The objective was a minimum direct gap of 1.551 eV, within 0.200 eV, from one of 8 crystals that contain nitrogen. Candidates were calculated one after another in the unnamed code with rVV10.

From earlier calculations, the volume per atom was available for every candidate:

| candidate | volume per atom (Å³) |
|---|---|
| H3Se2C4NO (P-1) | 13.01 |
| H4C8N (P-1) | 10.12 |
| H3C4S2NO (P-1) | 12.15 |
| BN (P6_3/mmc) | 9.11 |
| Fe2As2Br3N3 (P1) | 22.16 |
| BN (P-6m2) | 9.09 |
| H2C5S2BrN2 (P2_1/c) | 14.94 |
| H2C4SN (P2_1/c) | 11.49 |

Earlier results for crystals that contain nitrogen showed that those with a larger volume per atom mostly had a smaller minimum direct gap. This trend was used to choose the next candidate. Run one was done for H3Se2C4NO and gave 0.575 eV. To bring the value up, a smaller volume per atom was needed. H4C8N, at 10.12 Å³, was calculated and returned 1.439 eV. The target of 1.551 eV was met by H4C8N, at 1.439 eV, after two runs.